Using PBE in Quantum ESPRESSO 7.5, we search for the pressure at which the mean nearest-neighbour distance of TaMoN2 (P-6m2) equals 2.189 Å, give or take 0.001 Å. Since calculations could be done at 0, 2, 4 and 6 GPa only, the question must be answered among these values.

We begin at 0 GPa and obtain 2.197 Å. The value so far is too high. Since pressure usually brings the atoms closer together, the next setting to try is 2 GPa, which gives 2.193 Å.

A straight line through the last two runs reaches the target at about 4.0 GPa. The nearest available setting is 4 GPa, which gives 2.188 Å. This lies within the tolerance, so 2.189 Å counts as reached after three runs in total.